At which thickness of a film with (010) faces does the work function of Ni2AsP (C2/m) reach 4.620 eV, within 0.008 eV? This is determined by calculations with RPBE in SIESTA. Relaxation of the crystal structures had been carried out with PBEsol in advance. No settings other than 3.5, 5.2, 7 and 8.7 Å were considered in the calculations.

At 5.2 Å, the first run yields 4.543 eV.
The result lies below the target. To find the direction, a second run is performed at 3.5 Å, which yields 4.621 eV.
The target 4.620 eV is thereby reached within the tolerance, and no further runs were made.